Among 10 crystals of space group Cm that contain selenium, we look for a formation energy of -0.1795 eV/atom within 0.0400 eV/atom. Candidates are run one after another, with PBEsol in VASP 6.6.1. The mean atomic mass of each candidate is already known:

```
candidate    mean atomic mass (u)
Mg3CdSe4                     62.7
BiSb3Te4Se2                 124.3
BiSbTe2Se2                  124.0
Ti5SeS3                      46.1
HfSn3Se2S6                   73.7
CaMg2CdSe4                   64.6
Cd4SeS3                      78.1
GeSnSe2                      87.3
Cd7HgSe8                    101.2
CuAgSnSe3                    87.8
```

In crystals of space group Cm that contain selenium, a higher formation energy mostly goes with a higher mean atomic mass, according to earlier results. This guides the search.

The search begins with Cd7HgSe8. The result is -0.5102 eV/atom.

Below target. BiSbTe2Se2 has a higher mean atomic mass, 124.0 u, and gives -0.1596 eV/atom.

The result meets the target of -0.1795 eV/atom, so this is our crystal.